The question addressed is which thickness of a film with (110) faces brings the density of states near the Fermi level of W (bcc) to 0.70 states/eV per atom, within 0.01 states/eV per atom. Answers are obtained from WC calculations carried out in FLEUR MaX-R8.1. Structural relaxation was carried out beforehand with a different method, PBEsol. Within this study, a crystal can be evaluated at 4.5, 6.7, 8.9 and 11.2 Å only.

The search begins at 8.9 Å, where the result is 0.75 states/eV per atom.
As the result exceeds the target and its dependence on the setting is not yet known, a second point is taken at 4.5 Å, which gives 0.96 states/eV per atom.
The last step moved away from the target. The next run is therefore made on the other side, at 11.2 Å, and gives 0.71 states/eV per atom.
This value satisfies the tolerance, and the search therefore ends.